Biaxial strain in the (0001) plane and the strain normal to the plane of InAlN2 (P3m1)

We search for the biaxial strain in the (0001) plane that brings the strain normal to the plane of InAlN2 (P3m1) to -1.18 % within 0.10 %, using PBE+D3(BJ) in ABINIT. We can run calculations only at -2, -1, +1 and +2 %.

We start at -1 % and obtain 0.56 %. The current result is too high, and a crystal that is stretched in a plane usually gets thinner across it. The search therefore tries +1 % next and obtains -0.55 %. A linear estimate from the last two results points to roughly +2.1 %, so the next run goes to +2 %, the closest available setting, and returns -1.13 %. This is close enough to -1.18 % to meet the tolerance, so no further runs follow.